At which biaxial strain in the (001) plane does the density of Si3GeO8 (C2) equal 2.564 g/cm³, within 0.009 g/cm³? Calculations with PBEsol in VASP settle it. Settings are fixed in advance. They are -1, 0, +1 and +2 %, and runs are possible at these only.

A first calculation at 0 % gives 2.668 g/cm³.

The value so far is too high. It is known that stretching a crystal usually lowers its density. The next setting is therefore +2 %. It gives 2.562 g/cm³.

The target is met. The search ends here, after two runs.